Calculations with PBEsol in the unnamed plane-wave code are used to find out which shear strain between [110] and [001] brings the Drude plasma energy of ZrN (rock salt) to 8.929 eV, to within 0.005 eV. It should be kept in mind that runs are possible only at 0, +0.75, +1.5 and +2.25 %.

The first run, at +2.25 %, gives 8.833 eV. Since the first result was too low and it came from the setting at the very end of the range, the search had to move in the only direction left. This led to +0.75 %, which gave 8.919 eV. The last step went the right way but not far enough, so the next run goes further, to 0 %. This gives 8.931 eV. This value is within the tolerance, so 0 % is the answer, with 8.931 eV. In total, three runs were needed.